In this protocol the minimum direct gap of 11 crystals of space group Imm2 that contain phosphorus is calculated one crystal after the other with PBE in the unnamed code until one of them reaches 0.6 eV within 0.1 eV.

To guide the search, we use the mean atomic mass, which is known for each candidate and is shown below.

| candidate | mean atomic mass (u) |
|---|---|
| AlIn2As2P | 73 |
| Al2InAs2P | 58 |
| Al3As2P | 44 |
| Al2GaAs2P | 51 |
| Ga5AsP4 | 55 |
| AlGa4P5 | 46 |
| Ga3As2P | 65 |
| Al4GaP5 | 33 |
| Al5AsP4 | 33 |
| Al2GaAsP2 | 43 |
| Al2InP3 | 44 |

For crystals of space group Imm2 that contain phosphorus, earlier results indicate that a higher mean atomic mass mostly comes with a smaller minimum direct gap, so the next candidate is picked accordingly.

The search starts with Al2InAs2P, whose minimum direct gap is calculated to be 1.3 eV. To bring the value down toward the target, a crystal with a higher mean atomic mass is chosen next: AlIn2As2P, at 73 u, which gives 0.4 eV. To raise the value toward the target, a crystal with a lower mean atomic mass is chosen next: Ga3As2P, at 65 u, which gives 0.6 eV. This crystal thus meets the target within the tolerance, which concludes the search after three runs.